Calculations with MS2 in GPAW 26.7.0 locate the pressure at which the lattice parameter a of LiGa2Pd (Heusler) comes to 6.0482 Å, accepting a deviation of 0.0200 Å. We compute this quantity only at 0, 5, 10 and 15 GPa.

We start at 0 GPa and obtain 6.0826 Å. With the current value too high, we turn to 10 GPa, because pressure usually shortens the lattice parameters. This run yields 5.9257 Å.

The target lies between the results at 0 GPa and 10 GPa, so we run at 5 GPa next, which gives 5.9967 Å. The search ends without a match. Setting 0 GPa gives the closest result, 6.0826 Å, while the target of 6.0482 Å falls between the values for 0 GPa and 5 GPa. Interpolating linearly, we estimate that the target corresponds to about 2.0 GPa.